# Finding the biaxial strain in the (001) plane at which MnFeAs (P4/nmm) reaches a set maximum atomic spin moment

The task is to find the biaxial strain in the (001) plane at which MnFeAs (P4/nmm) has a maximum atomic spin moment of 3.11 μB, within 0.01 μB. The runs use PBE in VASP 6.6.1. All structures come from an earlier relaxation with PBEsol, a different method. At settings other than 0, +0.5, +1 and +1.5 %, no runs are possible.

Starting at 0 %, the result is 3.07 μB. Result of the first run: too low, at an extreme setting. That leaves the settings on one side only. Next: +1 %, which gives 3.13 μB. A straight line through the last two runs reaches the target at about +0.67 %. The nearest available setting is +0.5 %, which gives 3.10 μB. The search therefore ends here, after three runs, with a result close enough to 3.11 μB.